Finding the number of layers that gives SnO (P4/nmm) a target minimum direct gap

The aim is to find the number of layers that brings the minimum direct gap of SnO (P4/nmm) to 3.188 eV, within 0.070 eV. Each run is a PBE+D3(BJ) calculation in VASP 6.6.1. For reference, the available settings are 1, 2, 3 and 5 layers, and no others.

Starting at 3 layers, the calculation gives 1.932 eV. Since the result is too low and the direction is not yet known, the next run is at 1 layer. It yields 3.151 eV. With this, the target of 3.188 eV is reached within the tolerance, and no further runs are needed.